At which share of Ir replaced by Rh does the transverse speed of sound of AlIr (CsCl type) come to 3.29 km/s, within 0.03 km/s? I settle this with PET-OMAD-S calculations in UPET. The set of settings I can compute is fixed to 0, 25, 50, 75 and 100 %, and no other setting can be checked.

I begin with a run at 100 % and obtain 3.47 km/s.

The first run, at the extreme end of the available settings, gave a result that was too high, so only the settings on one side of it remain. I continue with 75 %, which gives 3.28 km/s.

That meets the target of 3.29 km/s within the tolerance, and the search ends after two runs.